Adjustment of pressure to set the lattice parameter a of C4S3N5 (P-1)

At what pressure does the lattice parameter a of C4S3N5 (P-1) equal 3.9989 Å to within 0.0200 Å? This is determined by rVV10 calculations in the unnamed plane-wave code. Calculations are available only at the following settings: 0, 1, 2 and 4 GPa.

At 0 GPa the calculation yields 4.1689 Å. The setting 2 GPa is chosen next, since the value so far is too high and pressure usually shortens the lattice parameters. The calculation at 2 GPa gives 4.0324 Å. Since the value approached the target without reaching it, the setting is moved further, to 4 GPa, giving 3.9469 Å. The target 3.9989 Å is bracketed by the results for the adjacent settings 2 GPa and 4 GPa, and neither result is within the tolerance. Of the two, 2 GPa comes closer, at 4.0324 Å. Interpolating linearly, the target would be reached near 2.8 GPa.